Which of 13 crystals that contain palladium has a maximum zone-centre phonon frequency without LO shift of 182.11 cm⁻¹, within 10.00 cm⁻¹? The maximum zone-centre phonon frequency without LO shift is calculated with PBE in VASP 6.6.1, one candidate at a time.

Below are the candidates with their mean nearest-neighbour distance, taken from earlier calculations.

| candidate | structure | mean nearest-neighbour distance (Å) |
|---|---|---|
| NiPd | CsCl type | 2.5845 |
| PdPtSi2 | P2_1/m | 2.4453 |
| AlPd | CsCl type | 2.6642 |
| Pd2Pt | I4/mmm | 2.7883 |
| Li2PdO2 | Immm | 1.9707 |
| LaPd2Ge2 | I4/mmm | 2.7056 |
| ZrTiPd2Sn2 | P-4m2 | 2.7226 |
| MnCoNiPd | Pmm2 | 2.5004 |
| CaPdF6 | R-3 | 1.9798 |
| ZrPdSn | half-Heusler | 2.7676 |
| PdMoSi | half-Heusler | 2.5641 |
| YPd2Si2 | I4/mmm | 2.5497 |
| PdAs2 | Pa-3 | 2.4841 |

Earlier work on crystals that contain palladium links mean nearest-neighbour distance to maximum zone-centre phonon frequency without LO shift. A larger mean nearest-neighbour distance mostly comes with a lower maximum zone-centre phonon frequency without LO shift. The choice of candidates follows this.

We start with AlPd, which gives 223.70 cm⁻¹.

Too high. Next comes ZrPdSn, whose mean nearest-neighbour distance is larger at 2.7676 Å. Its result is 188.50 cm⁻¹.

This crystal is the one we were looking for. The search ends after two runs.